Task: among 8 crystals of space group P2_1, find one with a minimum direct gap of 7.953 eV ± 0.100 eV. Each candidate is calculated separately with HSEsol in VASP 6.6.1. Before the property calculations, each structure was relaxed with PBE. For all candidates, the mean atomic mass is known in advance:

<table>
<tr><th>candidate</th><th>mean atomic mass (u)</th></tr>
<tr><td>SiGeN2O</td><td>29</td></tr>
<tr><td>BaSnF4</td><td>55</td></tr>
<tr><td>SnPbF4</td><td>67</td></tr>
<tr><td>SiGeO4</td><td>27</td></tr>
<tr><td>SrSnF4</td><td>47</td></tr>
<tr><td>CaSnF4</td><td>39</td></tr>
<tr><td>SiCO4</td><td>17</td></tr>
<tr><td>AlPO4</td><td>20</td></tr>
</table>

Guide for the choice: in earlier results for crystals of space group P2_1, the minimum direct gap was mostly smaller where the mean atomic mass was higher.

The calculation for SiGeN2O, the first candidate, yields 5.173 eV. Too low, so next comes a crystal with a lower mean atomic mass: SiCO4, at 17 u. It gives 7.956 eV. That is the crystal sought. Search complete after two runs.